### Searching crystals that contain lithium for a chosen Young's modulus

Among 8 crystals that contain lithium, we search for one with a Young's modulus of 88.80 GPa, within 1.00 GPa, calculating each candidate in turn with PBE in SIESTA 5.4.2. The table below shows the volume per atom of every candidate, taken from earlier calculations.

| candidate | structure | volume per atom (Å³) |
|---|---|---|
| BaLi5 | P6/mmm | 28.240 |
| Li2AsPSe4 | P1 | 22.574 |
| LiBiO3 | R-3 | 13.316 |
| Na2LiAlF6 | Fm-3m | 11.124 |
| Li3In | Fm-3m | 18.477 |
| Li2HfNiS4 | P2/m | 17.219 |
| Li2CuS2 | P-4m2 | 17.371 |
| Li5GaTeN2 | P4/mmm | 16.328 |

In earlier results for crystals that contain lithium, candidates whose volume per atom is larger mostly have a Young's modulus that is lower. This guides which one the search tries.

We begin with BaLi5, which gives 13.58 GPa.

Since the value lies below the target, we choose LiBiO3 for its smaller volume per atom, 13.316 Å³. Its result is 57.79 GPa.

To raise the value, we try Na2LiAlF6, with a volume per atom of 11.124 Å³, which is smaller. It returns 88.65 GPa.

The result meets the target of 88.80 GPa, so this crystal is the answer.